**Share of P replaced by N and the mean nearest-neighbour distance of Al2AsP (P3m1)**

The task for Al2AsP (P3m1) is to find the share of P replaced by N that brings its mean nearest-neighbour distance to 2.39 Å, within 0.02 Å, using LDA calculations in CP2K. We can run at 0, 33.3, 66.7 and 100 %, with nothing in between.

At 66.7 %, the first calculation returns 2.11 Å. That is too low, and one run does not show which way to move, so a second run goes at 0 %. It gives 2.38 Å. That is within tolerance, so the search stops here.